Among 11 crystals of three elements, we seek one whose maximum zone-centre phonon frequency without LO shift is 414.72 cm⁻¹, to within 10.00 cm⁻¹. Runs in UPET 0.3.1 with PET-OMat-S+D3(BJ) give the maximum zone-centre phonon frequency without LO shift candidate by candidate. From earlier calculations, the candidates have the following bulk moduli:

```
candidate        bulk modulus (GPa)
WMo3S8 (P-6m2)                   59
CaCdI4 (C2/m)                    14
Zn2TeSe (I-42d)                  55
Ga5InSe6 (Cm)                    30
YSc5N6 (P4/mmm)                 192
W2TeS3 (Pmc2_1)                  57
GaInS2 (P-3m1)                   33
GaInSe2 (P-3m1)                  30
Al4As3P (R3m)                    76
Mg2ZnCl6 (C2/m)                  26
InBiSe3 (C2/m)                   36
```

Earlier results on crystals of three elements guide the selection. Where the bulk modulus is higher, the maximum zone-centre phonon frequency without LO shift is mostly higher as well.

We start with InBiSe3. Its maximum zone-centre phonon frequency without LO shift comes out as 192.34 cm⁻¹. Since the value is too low, we choose Al4As3P, whose bulk modulus is higher at 76 GPa. Its result is 441.10 cm⁻¹. A linear estimate points to a bulk modulus of roughly 72 GPa. The closest remaining candidate is WMo3S8, with 59 GPa. It yields 461.85 cm⁻¹. The result for WMo3S8 breaks the expected trend and moves away from the target, so more than the bulk modulus counts. Since the value is too high, we choose Zn2TeSe, whose bulk modulus is lower at 55 GPa. Its result is 214.51 cm⁻¹. That is too low, so the next candidate has a higher bulk modulus: W2TeS3, at 57 GPa. It gives 414.57 cm⁻¹. The value falls within the tolerance, which makes this the crystal the search looks for.